Setting the mean nearest-neighbour distance of TiWO5 (Amm2) by adjusting the biaxial strain in the (100) plane

I search for the biaxial strain in the (100) plane at which the mean nearest-neighbour distance of TiWO5 (Amm2) comes to 1.8830 Å, accepting a deviation of 0.0008 Å. Each run is an LDA calculation in SIESTA 5.4.2. Runs are only possible at -0.75, 0, +0.75 and +1.5 %.

At 0 % I obtain 1.8724 Å. +1.5 % is the next setting I try, because the value is too low and stretching a crystal usually moves its atoms apart. It yields 1.8826 Å. That is close enough to the target of 1.8830 Å, and I stop.